For CdZnS2 (P-4m2), I need the pressure that brings the lattice parameter c to 5.646 Å, within 0.002 Å. The runs use PBEsol in VASP 6.6.1. Only 0, 0.5, 1 and 2 GPa can be computed, so I stay with those.

Starting point 0 GPa. Result: 5.656 Å. Current result: too high. Because pressure usually shortens the lattice parameters, the next setting is 1 GPa. It gives 5.635 Å. A straight line through the last two runs reaches the target at about 0.48 GPa. The nearest setting available is 0.5 GPa, which gives 5.645 Å. This is close enough to 5.646 Å. The search ends after three runs.